We look for a crystal with a density of states near the Fermi level of 0.623 states/eV per atom, allowing 0.030 states/eV per atom. There are 14 candidates, all films that contain tantalum. The calculations use PBEsol in the unnamed plane-wave code, one candidate at a time. The table below gives the mean nearest-neighbour distance for each candidate. The values come from earlier calculations.

| candidate | crystal structure | film | mean nearest-neighbour distance (Å) |
|---|---|---|---|
| TaW6(010) | Fmmm | 6.7 Å | 2.6908 |
| Ta8Pt(100) | I4/mmm | 4.8 Å | 2.7010 |
| Ta7Si2C5(11-20) | – | 11 Å, Si at the surface | 2.2687 |
| Ta2Si(101) | I4/mcm | 9.7 Å | 2.5655 |
| TaPd8(100) | I4/mmm | 8.2 Å | 2.6771 |
| TiTaNb2C4(110) | P4mm | 6.6 Å | 2.1245 |
| Mg2TaPt3(101) | P4/mmm | 11.1 Å | 2.6905 |
| TaMo3N4(10-10) | P-3m1 | 7.4 Å | 2.1121 |
| TiTa2Si2(100) | P4/mbm | 13.2 Å | 2.5052 |
| TaNbC(11-20) | – | 9 Å, Ta at the surface | 2.1216 |
| HfTaNbC3(110) | I4mm | 6.7 Å | 2.1702 |
| TaSi2(001) | – | 8 Å, Si at the surface | 2.5424 |
| TaMoCN(11-20) | P-6m2 | 10.8 Å | 2.0443 |
| TaCrN2(010) | Cm | 6.2 Å | 1.9323 |

Earlier results for films that contain tantalum help here. In these, the density of states near the Fermi level is mostly higher when the mean nearest-neighbour distance is larger. Start with TaMo3N4(10-10). The result is 0.566 states/eV per atom. The result is below the target. We pick a crystal with a larger mean nearest-neighbour distance. This is HfTaNbC3(110), at 2.1702 Å. It gives 0.225 states/eV per atom. HfTaNbC3(110) went the wrong way, against the rule of thumb. The mean nearest-neighbour distance alone does not decide the result. We continue. Since the value is too low, we choose Ta2Si(101), with a larger mean nearest-neighbour distance of 2.5655 Å, and obtain 0.834 states/eV per atom. From the last two results, a straight line points to a mean nearest-neighbour distance near 2.4285 Å. TiTa2Si2(100) is nearest among the rest, at 2.5052 Å. It gives 0.619 states/eV per atom. Result: TiTa2Si2(100), with 0.619 states/eV per atom. This is close enough to 0.623 states/eV per atom. In total, four runs were made.